We look for the biaxial strain in the (0001) plane that gives ReWMo2S8 (P-6m2) a volume per atom of 17.5 Å³, to within 0.1 Å³, using PBE+D3(BJ) in GPAW. The only settings we can calculate are -1.2, 0, +1.2 and +2.4 %.

We start at 0 % and get 17.2 Å³. The value so far is too low. Since stretching a crystal usually gives it more volume, the next run moves to +2.4 %, which gives 17.8 Å³. The linear estimate from the last two runs points to +1.2 %. We run at +1.2 %, the closest setting we have, and get 17.5 Å³. Target reached: +1.2 % gives 17.5 Å³. Total: three runs.